At which biaxial strain in the (100) plane does the density of states near the Fermi level of MnCoNiPt (Pmm2) reach 1.079 states/eV per atom, within 0.006 states/eV per atom? This is answered with PBEsol calculations in VASP 6.6.1. The accessible settings are limited to -0.5, 0, +0.5 and +1 %, and no intermediate values can be run.

The search starts at +1 %, which gives 1.065 states/eV per atom. Because the opening run used the extreme setting and fell short of the target, the remaining options all lie on one side of it. Next in line is 0 %, with a result of 1.133 states/eV per atom.

At +0.5 %, chosen between 0 % and +1 % because the target lies between their results, the run gives 1.097 states/eV per atom. Since +0.5 % and +1 % are adjacent settings whose results enclose the target of 1.079 states/eV per atom, no further setting can be tried, and neither result is within the tolerance. The closest value is 1.065 states/eV per atom, from +1 %. By linear interpolation, the target would be reached at about +0.78 %.